We want to find the biaxial strain in its plane at which Sc2TeSe2 (single layer) has a mean nearest-neighbour distance of 2.687 Å, allowing a tolerance of 0.002 Å. The calculations use PBEsol in the unnamed code. We were able to run the calculations at 0, +1.2, +2.4 and +3.6 %, and at no other settings.

At 0 %, the starting point, the result is 2.678 Å.

With the value too low, the choice of the next setting follows from the fact that stretching a crystal usually moves its atoms apart. Accordingly, +1.2 % is tried next, and it yields 2.688 Å.

This is within the tolerance, and the search ends with two runs in total.

An interpolation between the calculated points places the exact value of 2.687 Å near +1.08 %.